The aim was to find the pressure at which the lattice parameter a of ZrTi2GeO8 (Cm) reached 10.34 Å, within 0.01 Å. Calculations with rigid-ion Morse in LAMMPS were used. Runs were possible only at 0, 2.5, 5 and 10 GPa.

A first calculation at 0 GPa returned 10.40 Å. The last value came out too high. As pressure usually shortens the lattice parameters, the appropriate side was clear, and 2.5 GPa produced 10.34 Å. That met the target of 10.34 Å within the tolerance, which closed the search.